**Tuning the mean nearest-neighbour distance of Ag3Pd3Sn2 (Pmm2) by shear strain between [010] and [100]**

Goal: find the shear strain between [010] and [100] at which the mean nearest-neighbour distance of Ag3Pd3Sn2 (Pmm2) reaches 2.8307 Å, within 0.0020 Å. Calculated with PET-OMat-S in UPET. The available settings are 0, +2.25, +4.5 and +6.75 %. Nothing in between can be run.

Initial setting 0 %. Got 2.8508 Å. The value from the first run was too high. That run was already at an end of the available settings. So the search moves to the one side left. Next is +4.5 %, with 2.8300 Å.

This meets the target of 2.8307 Å. Done after two runs. For exactly 2.8307 Å, interpolation gives about +4.35 %.